## AlGa5Sb6 (Cm): finding the right share of Sb replaced by P for a target mean nearest-neighbour distance

Here's the question. At what share of Sb replaced by P does the mean nearest-neighbour distance of AlGa5Sb6 (Cm) reach 2.3750 Å, within 0.0080 Å? We answer it with PET-MAD-S 1.6 calculations in UPET 0.3.1. The choices are 0, 16.7, 50, 83.3 and 100 %. Those are the only settings we can run.

We start at 50 %. That gives 2.4449 Å. We're above the target. Which way to move? One run can't say. So we try 100 %, and get 2.3598 Å.

The straight line through the last two results reaches the target near 91 %. So next is 83.3 %, the closest we have. That gives 2.3793 Å. Close enough to 2.3750 Å. We can stop.